### Matching a wanted ionisation energy within films that contain chlorine: a computational search

This search covers 8 films that contain chlorine and targets an ionisation energy of 5.3 eV within 0.1 eV. The ionisation energy is calculated for each candidate in turn, with SCAN in VASP. All structures had been relaxed with PBE before these calculations. Earlier calculations give the band gap of each candidate, listed below.

```json
[
  {"candidate": "Rb2TiCl6(111)", "crystal structure": "Fm-3m", "film": "17.7 Å", "band gap (eV)": 2.5},
  {"candidate": "CsCl(110)", "crystal structure": "rock salt", "film": "22.5 Å", "band gap (eV)": 4.8},
  {"candidate": "Cd2P3Cl(001)", "crystal structure": "C2/c", "film": "11.3 Å", "band gap (eV)": 0.2},
  {"candidate": "CsNaCl2(11-20)", "crystal structure": "R-3m", "film": "11.1 Å", "band gap (eV)": 4.9},
  {"candidate": "BaBrCl(100)", "crystal structure": "P4/nmm", "film": "4.9 Å", "band gap (eV)": 5.8},
  {"candidate": "RbNaICl(110)", "crystal structure": "P4mm", "film": "9.7 Å", "band gap (eV)": 4.5},
  {"candidate": "KCl(110)", "crystal structure": "rock salt", "film": "13.5 Å", "band gap (eV)": 5.1},
  {"candidate": "Cs6IClO2(11-20)", "crystal structure": "P-6m2", "film": "16.2 Å", "band gap (eV)": 1.6}
]
```

For films that contain chlorine, earlier results suggest that the ionisation energy is mostly higher where the band gap is larger, and the search follows this trend.

1. RbNaICl(110) comes first, and its ionisation energy is 6.0 eV.
2. To bring the value down, the search moves to a smaller band gap and takes Rb2TiCl6(111) (2.5 eV), which gives 7.1 eV.
3. The result for Rb2TiCl6(111) moved away from the target, against the rule of thumb, so the band gap is not all that counts. We continue the search. To bring the value down, the search moves to a smaller band gap and takes Cd2P3Cl(001) (0.2 eV), which gives 5.3 eV.

This is the crystal we were after, which completes the search.